Goal: among 11 crystals that contain niobium, find one with an effective electron mass of 0.87 mₑ within 0.03 mₑ. Each candidate is calculated in turn with mBJ using VASP. Geometries come from an earlier relaxation with PBEsol. From earlier calculations, each candidate has a known band gap:

| candidate | band gap (eV) |
|---|---|
| NbTlO4 (Cmmm) | 2.40 |
| Na2TaNbO6 (R3m) | 3.40 |
| LiTaNbHO6 (R3) | 3.75 |
| YNbO4 (Cmmm) | 3.20 |
| Na2NbBiO6 (R-3) | 1.75 |
| NbBiO4 (Cmmm) | 1.99 |
| TaNbAg2O6 (R3) | 1.83 |
| ScNbO4 (Cmmm) | 2.96 |
| NaNbO3 (R3c) | 3.49 |
| K2NbBiO6 (Fm-3m) | 1.12 |
| Li2TaNbO6 (P4/m) | 3.11 |

The choice is guided by earlier results for crystals that contain niobium: where the band gap is larger, the effective electron mass is mostly larger too.

Starting with Na2TaNbO6 gives 0.74 mₑ.

Below target, so the search moves to a larger band gap: LiTaNbHO6 at 3.75 eV gives 1.96 mₑ.

Linear estimate: a band gap near 3.44 eV. The closest remaining candidate is NaNbO3 at 3.49 eV, which yields 1.06 mₑ.

No untried candidate has a band gap between 3.40 eV and 3.49 eV, which is where the results so far and the search rule place the wanted crystal. The search therefore stops here. Of all results, the one for Na2TaNbO6 came closest, with 0.74 mₑ.